At which thickness of a film with (100) faces does the ionisation energy of Mg5Te3Se2 (C2/m) reach 5.375 eV, within 0.010 eV? We answer this with calculations using PBEsol+D3 in GPAW 26.7.0. The crystal structures themselves come from an earlier relaxation with r2SCAN, a separate method. The available settings are 4.6, 9.2, 13.7 and 18.3 Å, and runs can only be done at these values.

Our first run is at 9.2 Å. It gives 5.225 eV. This value is below the target. With only one run, we cannot yet tell which direction helps, so we try 4.6 Å next and get 5.380 eV. We have hit the target of 5.375 eV closely enough, so no more runs are needed. In total the search took two runs.